## Search over biaxial strain in its plane for a target minimum direct gap of PtS2 (single layer)

The task was to determine at which biaxial strain in its plane PtS2 (single layer) has a minimum direct gap of 2.63 eV to within 0.03 eV. I answered it with HSE06 runs in VASP. The geometries come from a prior relaxation with PBEsol. I can only run calculations at the following settings: 0, +1, +2 and +4 %.

I started at 0 % and obtained 2.85 eV.

I started at the end of the available range and got a value that was too high. That leaves only the settings on one side, and I continued with +1 %, which gave 2.69 eV.

I continued in the same direction to +2 %, since the previous step had not gone far enough. It gave 2.55 eV.

I found no setting that gives 2.63 eV within the tolerance. The settings +1 % and +2 % are adjacent, and their results lie on either side of the target without reaching it. Of the two, +1 % comes closest with 2.69 eV. Interpolating linearly, the target would be reached at about +1.4 %.